Which of the crystals of space group P6_3/mmc has the wanted maximum zone-centre phonon frequency without LO shift

This entry searches 9 crystals of space group P6_3/mmc for one with a maximum zone-centre phonon frequency without LO shift of 383.89 cm⁻¹, allowing 40.00 cm⁻¹. I calculate candidates in turn with r2SCAN+rVV10, using VASP. For each candidate, the table below lists the mean nearest-neighbour distance from earlier calculations.

| candidate | mean nearest-neighbour distance (Å) |
|---|---|
| WTe2 | 2.72 |
| BAs | 1.94 |
| MgAgBO3 | 1.69 |
| CrSe2 | 2.41 |
| TiS2 | 2.44 |
| RbMgBO3 | 1.74 |
| GaP | 2.24 |
| VTe2 | 2.71 |
| BN | 1.44 |

Earlier results for crystals of space group P6_3/mmc show that those with a larger mean nearest-neighbour distance mostly have a lower maximum zone-centre phonon frequency without LO shift. This guides the choice of the next candidate.

The calculation for WTe2, the first candidate, gives 245.97 cm⁻¹.

That is too low, so the next candidate should have a smaller mean nearest-neighbour distance: TiS2, with 2.44 Å. It gives 407.54 cm⁻¹.

With this, the crystal that meets the target of 383.89 cm⁻¹ is found, and the search ends.